Here 9 single layers that contain sulfur are searched for a minimum direct gap of 1.67 eV, within 0.05 eV. WC runs in GPAW 26.7.0 take them one after another.

The mean nearest-neighbour distance of every candidate is known from earlier calculations and listed below.

| candidate | mean nearest-neighbour distance (Å) |
|---|---|
| Al2SeS | 2.38 |
| Tl2S | 2.87 |
| In6TeSe3S2 | 2.61 |
| Bi2S3 | 2.77 |
| Ga2SeS | 2.41 |
| SbAsS3 | 2.60 |
| In2SeS | 2.58 |
| Sn2SeS | 2.62 |
| WTeS | 2.52 |

The choice rests on earlier results for single layers that contain sulfur. There, the minimum direct gap is mostly smaller where the mean nearest-neighbour distance is larger.

1. The first candidate is SbAsS3. Its minimum direct gap comes out as 1.11 eV.
2. To bring the value up, the next candidate has a smaller mean nearest-neighbour distance: Ga2SeS (2.41 Å). It returns 2.34 eV.
3. A straight line through the last two results puts the target at a mean nearest-neighbour distance of about 2.51 Å. Closest among those left is WTeS (2.52 Å), which gives 1.66 eV.

That matches 1.67 eV within the tolerance, so this is the crystal.